Setting shear strain between [0001] and [1-100] to reach a given mean nearest-neighbour distance in GaAs (wurtzite)

At which shear strain between [0001] and [1-100] does GaAs (wurtzite) have a mean nearest-neighbour distance of 2.4328 Å, within 0.0007 Å? To be answered by r2SCAN+D4 calculations in VASP. Runs are available only at 0, +1.8, +3.6 and +5.4 %.

Initial setting 0 %, result 2.4413 Å. Result of the first run is above the target. That run already sat at the limit of the range, so the search can only move one way. +3.6 % gives 2.4341 Å. Still short of the target. Further on at +5.4 % gives 2.4304 Å. Between +3.6 % and +5.4 %, which are neighbours among the available settings, the result passes 2.4328 Å, but neither run is within tolerance. Best available: +3.6 %, 2.4341 Å. Estimated crossing by linear interpolation: about +4.2 %.